How we picked a crystal by its maximum atomic spin moment from crystals that contain tin

Here the task was to find, among 12 crystals that contain tin, a crystal with a maximum atomic spin moment of 1.069 μB (tolerance 0.030 μB). We worked through them one by one with PBE+D3(BJ) calculations in GPAW.

Earlier calculations had already given us the mean nearest-neighbour distance of all the candidates. They are listed here.

```
candidate           mean nearest-neighbour distance (Å)
V2Sn3Se8S2 (P3m1)                                 2.599
VSn3Se4S4 (P-3m1)                                 2.588
VSnSe2S2 (P-6m2)                                  2.560
VSn2Te3SeS2 (P3m1)                                2.677
Ti2VSnSe8 (P-3m1)                                 2.575
Zr2VSnSe8 (P-3m1)                                 2.647
TiSnSeS3 (P3m1)                                   2.516
VSn2Te3Se3 (P3m1)                                 2.739
VSnTe4 (P3m1)                                     2.828
VSnTe2S2 (P-6m2)                                  2.659
VSn2Se6 (P-3m1)                                   2.652
VSn2Se4S2 (C2/m)                                  2.547
```

Earlier work on crystals that contain tin had shown that a larger mean nearest-neighbour distance mostly meant a larger maximum atomic spin moment, so we chose accordingly.

We picked VSn2Se6 to start with, and it came out at 1.401 μB. With the result above the target, we chose Ti2VSnSe8, which had a smaller mean nearest-neighbour distance at 2.575 Å, and got 1.192 μB. Going by a straight line through the two latest results, we wanted a mean nearest-neighbour distance near 2.530 Å. That pointed to TiSnSeS3, with 2.516 Å, which gave 0.078 μB. Joining the last two results with a straight line, we put the target at a mean nearest-neighbour distance of roughly 2.568 Å. We took VSnSe2S2, the closest one left at 2.560 Å, and got 0.884 μB. We stopped the search without a match. Going by the rule that guided it and what we had already computed, the mean nearest-neighbour distance had to land between 2.560 Å and 2.575 Å to reach 1.069 μB. No candidate we hadn't tried yet sat in that window. Of everything we ran, Ti2VSnSe8 came closest, with 1.192 μB.